At what share of P replaced by As does the formation energy of ZnGeP2 (I-42d) reach -0.2388 eV/atom, to within 0.0030 eV/atom? We answer this with calculations using PBE in CP2K 2026.2. Calculations can only be run at the following settings: 0, 25, 50, 75 and 100 %.

The first calculation is made at 50 % and gives -0.1993 eV/atom. This is too high. With only one run it is not clear which way to go, so a second run is made at 25 %. It gives -0.2180 eV/atom. The direction was right but the step too short, so we continue to 0 %, which gives -0.2379 eV/atom. This result is close enough to the target, so no further runs are needed.